Screening crystals of space group P-6m2 for a target density of states near the Fermi level

Which of the 12 crystals of space group P-6m2 reaches a density of states near the Fermi level of 0.284 states/eV per atom, within 0.030 states/eV per atom? To answer this, PBEsol calculations in Quantum ESPRESSO are run for one candidate at a time. The crystal structures had been relaxed with rev-vdW-DF2 before these calculations. The table below lists the mean atomic mass, already known, for each candidate.

```
candidate  mean atomic mass (u)
WPF                       77.94
WPH                       71.94
WAsBr                    112.89
VMoP2I2                   77.11
ScGa2BN4                  31.41
PtMoTe4                  133.57
B3SbN4                    26.28
ReWS4                     83.05
MoAsBr                    83.59
WPCl                      83.42
Ga2BSbN4                  41.01
MgCdTe2                   97.98
```

Among crystals of space group P-6m2, a higher mean atomic mass has mostly gone with a higher density of states near the Fermi level in earlier results. The choice of candidates follows this trend. Starting with WPF, the calculation gives 0.909 states/eV per atom. Since the result is above the target, the next candidate has a lower mean atomic mass. The choice is B3SbN4 (26.28 u), which gives 0.291 states/eV per atom. That value lies close enough to 0.284 states/eV per atom, and this crystal ends the search after two runs.